Searching crystals of space group P3m1 for a wanted effective hole mass

The goal is to find, among 12 crystals of space group P3m1, one with an effective hole mass of 0.33 mₑ to within 0.05 mₑ. We compute the effective hole mass candidate by candidate, using PBEsol in VASP. Before any of these calculations, the crystal structures had been relaxed with PBE, which is another method. So we start from what earlier calculations give for the band gap of each candidate:

```json
[
  {"candidate": "MgZnO2", "band gap (eV)": 1.3},
  {"candidate": "AlGa2As2P", "band gap (eV)": 0.7},
  {"candidate": "LaSc2BiO6", "band gap (eV)": 1.7},
  {"candidate": "MgZn5Sn2Te8", "band gap (eV)": 0.6},
  {"candidate": "MgPbSeS", "band gap (eV)": 1.1},
  {"candidate": "Mg2Cd4Se5S", "band gap (eV)": 0.8},
  {"candidate": "Al3InB2N6", "band gap (eV)": 1.0},
  {"candidate": "YAl3B2N6", "band gap (eV)": 2.3},
  {"candidate": "Si4GeC5", "band gap (eV)": 1.5},
  {"candidate": "HgPbS2", "band gap (eV)": 0.5},
  {"candidate": "Mg2Zn2Cd2Se5S", "band gap (eV)": 0.9},
  {"candidate": "HfSi5C6", "band gap (eV)": 1.0}
]
```

We can lean on earlier results here. For crystals of space group P3m1, a larger band gap mostly comes with a larger effective hole mass.

The first candidate is HfSi5C6, and it gives 0.76 mₑ. The value is too high. A crystal with a smaller band gap is taken next, Mg2Cd4Se5S (0.8 eV), and gives 0.32 mₑ. So this is the crystal we were looking for.